We search for the pressure that sets the volume per atom of NiRuSi4 (R-3m) to 13.718 Å³ within 0.030 Å³. Each run uses PBEsol in VASP. Calculations are available only at 0, 2.5, 5 and 7.5 GPa.

Our first run uses 0 GPa and returns 13.904 Å³. The result to date is too high. The next step follows from the fact that pressure lowers the volume per atom. Setting 2.5 GPa gives 13.702 Å³. It matches 13.718 Å³ within the tolerance. The search ends after two runs. The exact value 13.718 Å³ corresponds to roughly 2.30 GPa, by interpolation between the runs.